### Which of the aluminium vacancies reaches the wanted defect formation energy

This search goes through 14 aluminium vacancies to find a defect formation energy of 3.513 eV, within 0.200 eV. One candidate is calculated at a time, using PET-OMat-S in UPET 0.3.1.

Known values of the outward shift of the neighbours, from earlier calculations, are listed for each candidate below.

```
candidate     crystal structure                                                                  defect  mean outward shift of neighbours (Å)
Al2Ga3Sb3As2                R3m                    Al vacancy (next to 3 As and 1 Sb), cell of 29 atoms                                −0.121
Al6GaBN8                  P-42m                              Al vacancy (site 3 of 3), cell of 31 atoms                                 0.372
Hf5NbAl2C4                 P3m1              Al vacancy (next to 6 Al, 3 Hf and 3 Nb), cell of 35 atoms                                −0.012
Al2Ga2SbAs3                 R3m                    Al vacancy (next to 1 As and 3 Sb), cell of 31 atoms                                −0.258
Al3InP4                    Amm2                              Al vacancy (site 2 of 2), cell of 31 atoms                                 0.028
Al2GaBAs4                    Cm                              Al vacancy (site 2 of 2), cell of 31 atoms                                −0.222
AlWBi                      I4mm                                            Al vacancy, cell of 26 atoms                                 0.001
Al4Ga2PN5                  P3m1                              Al vacancy (site 3 of 4), cell of 35 atoms                                 0.372
AlCoCu2                    R-3m                                            Al vacancy, cell of 35 atoms                                −0.026
LuAlNiRe                  F-43m                                            Al vacancy, cell of 31 atoms                                 0.104
Al3GaAs3P                    Pm                             Al vacancy (next to 4 As), cell of 31 atoms                                −0.201
Al3GaO6                      R3                              Al vacancy (site 2 of 3), cell of 39 atoms                                 0.162
AlCu                        P-1                    Al vacancy (next to 3 Al and 8 Cu), cell of 29 atoms                                −0.032
AlSb                   wurtzite  Al vacancy, +0.8% biaxial strain in the (0001) plane, cell of 35 atoms                                −0.242
```

Previous results for aluminium vacancies suggest a link: a larger outward shift of the neighbours mostly comes with a higher defect formation energy. The choice of candidates follows this.

1. The first calculation, for the Al vacancy in AlWBi, gives 0.973 eV.
2. The result is below the target. A crystal with a larger outward shift of the neighbours is next, the Al vacancy in Al3GaO6 at 0.162 Å, and it gives 11.665 eV.
3. Joining the last two results by a straight line suggests an outward shift of the neighbours of about 0.039 Å. The Al vacancy in Al3InP4, at 0.028 Å, is the nearest remaining candidate and gives 5.053 eV.

Given the rule of the search and the results of three runs, the wanted outward shift of the neighbours should be between 0.001 Å and 0.028 Å. No candidate that has not yet been tried has a value in that span, so the search ends without a match. The best result was 5.053 eV, for the Al vacancy in Al3InP4.